The aim is to find, among 11 crystals that contain tin, a crystal whose effective hole mass is 1.43 mₑ to within 0.08 mₑ. Candidates were calculated one after another using PBE in Quantum ESPRESSO. The table below gives, for each candidate, the minimum direct gap obtained in earlier calculations.

| candidate | structure | minimum direct gap (eV) |
|---|---|---|
| KSn2Br5 | I4/mcm | 2.6 |
| Sr2TiSnO6 | Amm2 | 3.1 |
| Mg2TiSnO6 | P4/mmm | 2.1 |
| Al2Ga2SnO8 | C2/m | 2.6 |
| SiSn3O8 | Cmmm | 1.0 |
| Zn2GeSnN4 | Pc | 0.7 |
| Si5SnC6 | P31m | 2.5 |
| BaSrSnPbO6 | P3m1 | 1.7 |
| ZrHfNi2Sn2 | R3m | 0.9 |
| MgAl2SnO6 | R32 | 1.6 |
| HfSnO4 | P-42_1m | 2.4 |

For crystals that contain tin, earlier results indicate that the effective hole mass is mostly larger where the minimum direct gap is larger. The choice of candidates follows this tendency. The search begins with KSn2Br5, which gives 1.73 mₑ. As the result exceeds the target, the search moves to a smaller minimum direct gap. The next candidate, HfSnO4 (2.4 eV), yields 1.79 mₑ. Against the rule of thumb, HfSnO4 takes the result further from the target. This indicates that the minimum direct gap does not account for everything, and the search is continued. The next candidate is Mg2TiSnO6, selected for its smaller minimum direct gap of 2.1 eV, since the previous value was too high. Its result is 1.38 mₑ. This is the crystal that was looked for, and the search concludes after three runs.